Finding the pressure that gives CdSiSbN (P3m1) a target lattice parameter a

The question is at which pressure the lattice parameter a of CdSiSbN (P3m1) reaches 3.914 Å, within 0.002 Å. This is answered by calculations with PBE in VASP 6.6.1. The available settings are limited to 0, 0.5, 1 and 1.5 GPa.

A first calculation was made at 0.5 GPa, giving 3.902 Å. The value so far is too low. Since pressure usually shortens the lattice parameters, the next run uses 0 GPa, which gives 3.913 Å. This falls within the tolerance, so the search is complete after two runs.